This report covers a search among 11 films that contain antimony for a surface energy of 0.494 J/m² within 0.006 J/m². Each candidate is calculated separately with PET-OMAD-S in UPET.

The mean nearest-neighbour distance of each candidate is known from earlier calculations and is listed below.

| candidate | crystal structure | film | mean nearest-neighbour distance (Å) |
|---|---|---|---|
| GaInSb2(11-20) | R3m | 9.1 Å | 2.69 |
| In2SbAs(11-20) | P3m1 | 6.7 Å | 2.67 |
| In2SbP(11-20) | R-3m | 4.0 Å | 2.61 |
| Ga2In2SbAs3(010) | Cm | 4.2 Å | 2.49 |
| Al6Sb2AsP3(100) | C2 | 6.1 Å | 2.40 |
| AlGa2Sb3(100) | Imm2 | 6.5 Å | 2.64 |
| LiSbTe2(11-20) | R-3m | 8.5 Å | 2.78 |
| GaCdSbSe(11-20) | R3m | 19.4 Å | 2.54 |
| GaSb(110) | zinc blende | 17.3 Å | 2.64 |
| AlGa3SbAs3(11-20) | P3m1 | 8.3 Å | 2.45 |
| CuAuSb2(10-10) | P-3m1 | 3.7 Å | 2.63 |

For films that contain antimony, earlier results link a larger mean nearest-neighbour distance to a mostly lower surface energy. The next candidate is chosen on that basis.

Starting with LiSbTe2(11-20), the calculated surface energy is 0.299 J/m².

The value falls short of the target. Next is In2SbP(11-20), which has a smaller mean nearest-neighbour distance (2.61 Å). Result: 0.490 J/m².

The search ends here with this crystal. Total: two runs.